## Search for a target ionisation energy among films with (010) faces

Among 12 films with (010) faces, one is sought whose ionisation energy equals 6.1 eV within 0.1 eV. Each candidate is calculated in turn with PBEsol in GPAW. The following table summarizes the mean nearest-neighbour distance of the candidates, as obtained in earlier calculations.

| candidate | crystal structure | film | mean nearest-neighbour distance (Å) |
|---|---|---|---|
| Bi4Te3S3(010) | Cm | 8.4 Å | 2.70 |
| CdAs(010) | Pbca | 11.7 Å | 2.55 |
| Ge3SnTe4(010) | Cm | 8.4 Å | 2.80 |
| ZrHfO4(010) | – | 7 Å, O at the surface | 2.01 |
| SiGeO4(010) | Cmmm | 9.2 Å | 1.81 |
| CaCl2(010) | Pnnm | 19.2 Å | 2.69 |
| Al2In3As2P3(010) | Cm | 6.1 Å | 2.43 |
| ZnCdSnO4(010) | – | 10 Å, Zn at the surface | 2.04 |
| GeSnO4(010) | P2_1/c | 4.9 Å | 1.86 |
| LiGaS2(010) | Pna2_1 | 7.9 Å | 2.27 |
| BaSnS2(010) | P2_1/c | 12.1 Å | 2.68 |
| Cd2HgTe2S(010) | Imm2 | 6.7 Å | 2.64 |

The choice is guided by earlier results for films with (010) faces, in which a larger mean nearest-neighbour distance was mostly accompanied by a lower ionisation energy. The first candidate is CdAs(010), whose ionisation energy comes out as 4.6 eV. This is too low, so the next candidate should have a smaller mean nearest-neighbour distance: LiGaS2(010), with 2.27 Å. It gives 6.4 eV. The last two results, joined by a straight line, indicate a mean nearest-neighbour distance of about 2.32 Å. The next candidate is therefore Al2In3As2P3(010), whose mean nearest-neighbour distance of 2.43 Å is closest, and the calculation gives 5.3 eV. The interval from 2.27 Å to 2.43 Å is where, according to the results and the guiding rule, the mean nearest-neighbour distance of the wanted crystal should lie. None of the candidates not yet computed falls inside it, and the search therefore ended without a result. Its closest approach was LiGaS2(010), at 6.4 eV.